### Which strain along [100] under uniaxial stress gives the wanted volume per atom for Al3As2P (I-4m2)

This search looks for the strain along [100] under uniaxial stress that gives Al3As2P (I-4m2) a volume per atom of 22.78 Å³. The tolerance is 0.01 Å³. Each run uses RPBE in VASP 6.6.1. Only -2.25, -1.5, -0.75 and 0 % can be used. Other settings are not available for runs.

First run: at 0 %, the value is 23.07 Å³.

The value so far is too high. It is known that stretching a crystal usually gives it more volume. The next setting is therefore -0.75 %. It gives 22.97 Å³.

The last two runs define a straight line. It meets the target near -2.17 %. The run is made at -2.25 %, the nearest setting, and gives 22.78 Å³.

The result meets the target of 22.78 Å³ within the tolerance. The search stops after three runs.

The table lists all runs described above. They appear in the order they were made.

<table>
<tr><th>strain (%)</th><th>volume per atom (Å³)</th></tr>
<tr><td>0</td><td>23.07</td></tr>
<tr><td>-0.75</td><td>22.97</td></tr>
<tr><td>-2.25</td><td>22.78</td></tr>
</table>